How we set the density of Zr3HfO8 (Amm2) by changing the share of Zr replaced by Ti

The question was at which share of Zr replaced by Ti the density of Zr3HfO8 (Amm2) would reach 6.53 g/cm³, within 0.08 g/cm³, and we answered it with PBEsol calculations in the unnamed code. Only the settings 0, 33.3, 66.7 and 100 % are admissible for the calculations.

Our first try was at 33.3 %, which came out at 6.92 g/cm³. Since the result was too high and one run said nothing about the direction, the next run went at 100 %. It came out at 5.62 g/cm³. We drew a straight line through the last two points, which hit the target near 53 %. We ran at 66.7 %, the closest setting we had, and got 6.59 g/cm³. That was within the tolerance, so we stopped there.